## Finding the strain along [0001] under uniaxial stress that gives Sn3N4 (P6_3/m) the uniaxial stress we want

You wanted to know at which strain along [0001] under uniaxial stress Sn3N4 (P6_3/m) has a uniaxial stress of -4.430 GPa, to within 0.400 GPa. I ran PBE in CP2K at several settings to find out. Keep in mind that the calculations can only be done at -2, -1, +1 and +2 %.

At +1 %, the first result was 2.053 GPa.

With the current value too high, and given that more stretching needs more tensile stress, the sensible next step was -2 %. It produced -4.443 GPa.

Since that falls inside the tolerance, no further runs were needed. In total it took two runs.

Interpolating between the runs, exactly -4.430 GPa would be reached at about -1.99 %.